Which of 15 crystals of space group P31m that contain nitrogen has a band gap of 3.887 eV, within 0.200 eV? The band gap is calculated with LDA in CP2K 2026.2, one candidate at a time. Previously calculated volume per atom per candidate:

```
candidate	volume per atom (Å³)
Al3Ga2InN6	11.30
Al2Ga3InP3N3	15.53
Sc5AlN6	12.32
AlGa5N6	11.04
Al6As3P2N	18.94
Al6AsP2N3	14.88
Al5GaN6	10.33
Al2InB3N6	8.68
Al2Ga3InSb3N3	19.20
Al6As3PN2	17.05
Al2GaB3N6	8.12
Al6As2PN3	15.19
Al2Ga3InAs3N3	16.60
Al2GaIn9N12	14.07
In6As5N	25.04
```

For crystals of space group P31m that contain nitrogen, a larger volume per atom has mostly gone with a smaller band gap in earlier results. This guides the choice here.

Run 1: Al2Ga3InSb3N3, with a band gap of 0.000 eV. Going to a smaller volume per atom because the value is too low: Al2GaB3N6, volume per atom 8.12 Å³, result 3.996 eV. Match found: this is the crystal that was looked for. Search closed.